The biaxial strain in the (001) plane is sought at which Sc3AlGaN5 (I4mm) has a density of 4.832 g/cm³, within 0.009 g/cm³, using calculations with MACE-MPA-0+D3(BJ) in MACE 0.3.16. Runs could be performed at -1.5, -0.75, 0, +0.75 and +1.5 % and at no other settings.

The initial run at 0 % yields 4.787 g/cm³. The value so far is too low. Since stretching a crystal usually lowers its density, the next setting is -1.5 %, which gives 4.875 g/cm³. By a linear estimate from the last two runs, the target lies at about -0.77 %. The nearest setting, -0.75 %, yields 4.831 g/cm³. This is close enough to the target, and three runs suffice.